We seek, among 13 crystals of space group Amm2, a crystal whose transverse speed of sound is 5.56 km/s, to within 0.20 km/s. Candidates are calculated one after another with r2SCAN in VASP.

The volume per atom of each candidate has been calculated before. The table that follows reports these results.

\begin{tabular}{lr}
\hline
candidate & volume per atom (Å³) \\
\hline
GaIn3Sb4 & 33.642 \\
AlB3N4 & 7.039 \\
GaB3Sb4 & 20.720 \\
B4AsP3 & 12.136 \\
Cd4Te3Se & 33.610 \\
AlGa3SbP3 & 22.385 \\
AlB3As4 & 16.048 \\
Al3GaSb4 & 29.399 \\
Si7C & 17.421 \\
Ga4SbP3 & 22.246 \\
AlIn3Sb2P2 & 28.721 \\
AlIn3O4 & 16.793 \\
Al4As3P & 22.236 \\
\hline
\end{tabular}

Among crystals of space group Amm2, a larger volume per atom has in earlier results mostly gone together with a lower transverse speed of sound. The search draws on this tendency.

We begin with AlB3N4, which gives 8.12 km/s. This is too high, so a crystal with a larger volume per atom comes next. It is Si7C, with a volume per atom of 17.421 Å³, and it gives 5.53 km/s. With this result the target is met within the tolerance. This crystal is the answer, and the search took two runs.